The share of Cu replaced by Ag at which the lattice parameter a of CuSn (NiAs type) reaches 4.321 Å, within 0.010 Å, was determined from PET-MAD-S 1.6 calculations performed with UPET 0.3.1. The available settings are restricted to 0, 33.3, 66.7, 83.3 and 100 %.

A first run at 33.3 % gave 4.248 Å. The value was too low. To establish the direction of the change, a further run was carried out at 66.7 %, which gave 4.326 Å. This is within the tolerance, and the search was therefore ended.